The aim is to find the strain along [100] under uniaxial stress at which the volume per atom of Ni3Cu5Pt2 (C2/m) reaches 12.357 Å³, within 0.010 Å³. This is determined by calculations with PBE in VASP. Calculations are available only at the following settings: -3, -1.5, 0, +1.5 and +3 %.

Starting at 0 %, the calculation returns 12.421 Å³. It is known that stretching a crystal usually gives it more volume. As the value was too high, the search moved to -1.5 %, and the result was 12.354 Å³. The result agrees with the target of 12.357 Å³ within the tolerance, so no further runs were made. Between the runs, the interpolated setting for exactly 12.357 Å³ is about -1.43 %.